I tried to identify which of 9 crystals of space group Pmm2 has a density matching 7.46 g/cm³ within 0.20 g/cm³. For this I ran PBEsol calculations in VASP 6.6.1, one candidate at a time. I started from the known mean atomic mass of the candidates, listed below.

| candidate | mean atomic mass (u) |
|---|---|
| Mg3CdTe2SeS | 68.9 |
| CrFeAuPt | 125.0 |
| Ge2SeS | 64.1 |
| FeCoNi6 | 58.4 |
| KScHf2O6 | 53.7 |
| CoCu2Ag | 73.5 |
| Sc3Al2GaN6 | 28.5 |
| Ti3Nb3Ga2 | 70.2 |
| GaCu6Sb | 71.6 |

My choice was guided by a trend in earlier results for crystals of space group Pmm2: those with a higher mean atomic mass mostly also have a higher density.

I began the search with Mg3CdTe2SeS and obtained 3.96 g/cm³. To bring the result up, I went to CoCu2Ag, which has a higher mean atomic mass (73.5 u). Its result was 9.70 g/cm³. The value was too high. I therefore picked Ti3Nb3Ga2, with a lower mean atomic mass of 70.2 u, and got 7.18 g/cm³. The value was too low. I therefore picked GaCu6Sb, with a higher mean atomic mass of 71.6 u, and got 9.06 g/cm³. In the end, the search gave no crystal in the range I needed. My results and the search rule placed the wanted mean atomic mass between 70.2 u and 71.6 u, and none of the candidates still open to me has a value there. The nearest result I obtained belongs to Ti3Nb3Ga2, with 7.18 g/cm³.